We look for a crystal among 10 films with (010) faces with an ionisation energy of 4.912 eV, to within 0.100 eV. Each candidate is calculated separately, using HSE06@PBE in GPAW. The geometries used here come from an earlier relaxation with r2SCAN.

Earlier calculations have already provided the band gap of these candidates. They are listed here.

```
candidate	crystal structure	film	band gap (eV)
AlIn2As3(010)	Imm2	6.3 Å	1.100
ZnCdTe2(010)	Cm	4.4 Å	2.862
SiO2(010)	Cc	8.7 Å	3.729
LiBO2(010)	P2_1/c	6.6 Å	6.828
GeSnN2(010)	Ima2	7.7 Å	1.879
Ta2O5(010)	Cmmm	6.6 Å	3.787
Cd4TeSeS2(010)	Cm	4.3 Å	3.066
GaAlSb2(010)	Pmc2_1	22.5 Å	1.095
Al3Ga2P5(010)	Cm	7.7 Å	2.130
Zn5HgTe6(010)	Cm	19.5 Å	1.877
```

In earlier results for films with (010) faces, the ionisation energy has mostly been higher where the band gap is larger, so the band gap serves as a guide for picking candidates.

Our first calculation, for SiO2(010), gives an ionisation energy of 7.781 eV. The target lies below this result, so the search continues with AlIn2As3(010), which has a smaller band gap of 1.100 eV. It yields 5.346 eV. Too high, so we choose a smaller band gap. The next candidate is GaAlSb2(010) (1.095 eV), which gives 4.861 eV. That settles it after three runs: this crystal is the one we were looking for.